To see where the minimum direct gap of AlTlAsP (Pm) comes to 0.65 eV within 0.02 eV, I varied the thickness of a film with (010) faces and calculated each case with PBE in the unnamed code. I can't choose the setting freely. The runs can be done at 6.2, 10.4, 14.6 and 18.7 Å and at no other values.

My first run, at 10.4 Å, gave 0.91 eV. Since the value was too high and one run says nothing about the direction, I checked 18.7 Å too and found 0.64 eV. Close enough to the target, so I stopped here.